## BiBr3 (P6_322): the biaxial strain in the (0001) plane that gives a chosen mean nearest-neighbour distance

Calculations with r2SCAN+D3(BJ) in GPAW 26.7.0 are used to find the biaxial strain in the (0001) plane that brings the mean nearest-neighbour distance of BiBr3 (P6_322) to 2.8491 Å, within 0.0010 Å. Calculations can be done at -4.5, -3, -1.5 and 0 % and at no other setting.

The first run, at 0 %, gives 2.8713 Å. It is known that stretching a crystal usually moves its atoms apart. With the current value too high, the search continues at −1.5 %, which yields 2.8645 Å.

A straight line through the last two runs reaches the target at about −4.9 %. The nearest setting available is −4.5 %, which gives 2.8496 Å. With this value the target of 2.8491 Å is met, and no further run is needed.